### Finding the biaxial strain in the (0001) plane that gives Rh3Pb2S2 (R-3m) a chosen mean nearest-neighbour distance

For Rh3Pb2S2 (R-3m), we look for the biaxial strain in the (0001) plane that gives a mean nearest-neighbour distance of 2.455 Å, to within 0.001 Å. Each run is an LDA calculation in SIESTA. Only the settings -2, -1, 0, +1 and +2 % are open to calculation, and no values in between can be tried.

Our first calculation is made at 0 %. It gives 2.458 Å.

So far the value is too high. Physics gives a clear hint here: stretching a crystal usually moves its atoms apart. Following that hint, we move to −1 % and obtain 2.455 Å. This is within the tolerance, and the search ends here after two runs.